### Finding the right biaxial strain in the (0001) plane for a target volume per atom of Mg4SiGeO8 (P3m1)

Using LDA in SIESTA, we search for the biaxial strain in the (0001) plane that gives Mg4SiGeO8 (P3m1) a volume per atom of 10.233 Å³, within a tolerance of 0.040 Å³. Keep in mind that the runs are limited to -1.5, 0, +1.5 and +3 %.

We start at +3 % and get 10.995 Å³. The current value is too high. From physics, stretching a crystal usually gives it more volume, so the search moves on to 0 %. The result is 10.487 Å³. A linear estimate from the last two points puts the target near -1.5 %, so we run at -1.5 %, the closest setting, and get 10.233 Å³. This lands close enough to 10.233 Å³, and we stop.